# Finding the biaxial strain in the (001) plane at which Zr4CN3 (Cmmm) reached a chosen density

The task was to find the biaxial strain in the (001) plane that brought the density of Zr4CN3 (Cmmm) to 7.09 g/cm³, within 0.01 g/cm³. Each run was a MACE-MPA-0 calculation done in MACE 0.3.16. We restricted ourselves to -0.75, 0, +0.75 and +1.5 %, because no calculations could be carried out at any other setting.

As a starting point we chose 0 %. The result was 7.02 g/cm³.
At this point the value was too low. We knew that stretching a crystal usually lowers its density, so we chose -0.75 % as the next setting, on the side that this pointed to. It gave 7.09 g/cm³.
This met the target of 7.09 g/cm³ within the tolerance, so we stopped.